The aim is the share of As replaced by P at which Al2In3As5 (Imm2) has a formation energy of -0.3811 eV/atom, to within 0.0020 eV/atom. Calculations use SevenNet-0 in SevenNet. The choice is limited to 0, 20, 60, 80 and 100 %, since calculations are possible at these settings and at no others.

First, 60 %: the run gives -0.3567 eV/atom. Too high, but the direction is not yet clear from a single run. A second run at 20 % gives -0.3355 eV/atom.

The last step went the wrong way, so 80 %, on the other side, comes next. It gives -0.3662 eV/atom. Right direction, too small a step. The next run, at 100 %, gives -0.3804 eV/atom. Since the result is within the tolerance, the search ends.